We search 13 crystals of space group Pnma for a minimum direct gap of 4.44 eV, within 0.20 eV. The calculations use PBE in Quantum ESPRESSO. One candidate is done at a time.

Candidates and their known mean atomic mass:

```
candidate  mean atomic mass (u)
CsAlBr4                    79.9
Li3AsO4                    20.0
TiSO5                      22.8
LuInO3                     67.6
NaCaAsO4                   28.9
La2O3                      65.2
Li3PO4                     14.5
Sc2Se3                     65.4
Sc2PbTe4                  115.4
BaI2                      130.4
Na2O                       20.7
Li3NO4                     12.4
LaYO3                      55.2
```

Earlier results for crystals of space group Pnma show a trend. Those with a higher mean atomic mass mostly have a smaller minimum direct gap. This guides the choice.

1. First candidate: Sc2Se3, giving 0.23 eV.
2. The last result is too low. So a crystal with a lower mean atomic mass is next: Li3NO4, with 12.4 u. It gives 5.43 eV.
3. The last two results define a straight line. It meets the target near a mean atomic mass of 22.5 u. Closest left: TiSO5, at 22.8 u, giving 2.22 eV.
4. A straight line through the last two results puts the target at a mean atomic mass of about 15.6 u. Of the candidates left, Li3PO4 comes nearest, at 14.5 u. It gives 5.86 eV.
5. By a linear estimate the target lies at a mean atomic mass near 17.7 u. Among those left, Li3AsO4 is closest (20.0 u). Its result: 4.25 eV.

The result is within the tolerance. The search ends with this crystal.